We search 13 crystals of three elements for a bulk modulus of 62 GPa, with a tolerance of 8 GPa, calculating one candidate at a time with PET-OMat-S in UPET.

Earlier calculations give the mean nearest-neighbour distance of each candidate, as listed in the table below.

| candidate | structure | mean nearest-neighbour distance (Å) |
|---|---|---|
| Si2Ge3Sn | C222 | 2.48 |
| InCu2Ag3 | P-6m2 | 2.76 |
| MnFe2Pd3 | P2/m | 2.63 |
| NiCu6Pt | P4/mmm | 2.54 |
| Nb3CN2 | C2/m | 2.20 |
| Sc5Al3N8 | C2/m | 2.15 |
| Cd2SnS3 | P-3m1 | 2.79 |
| Li3Al2Pd3 | Pmm2 | 2.65 |
| NaBiSe2 | Imma | 2.97 |
| Co5CuTe8 | F-43m | 2.50 |
| NiReP | Pnma | 2.26 |
| Ti6BC3 | Amm2 | 2.16 |
| Mg3Ag2S4 | P-43m | 2.54 |

Earlier results for crystals of three elements show that those with a larger mean nearest-neighbour distance mostly have a lower bulk modulus, and we use this to guide the choice.

The search begins with NiCu6Pt, for which the result is 164 GPa. The value lies above the target, and the next choice is therefore Cd2SnS3, with a larger mean nearest-neighbour distance of 2.79 Å. Its result is 63 GPa. As this falls within the tolerance, the search ends with this crystal, after two runs in total.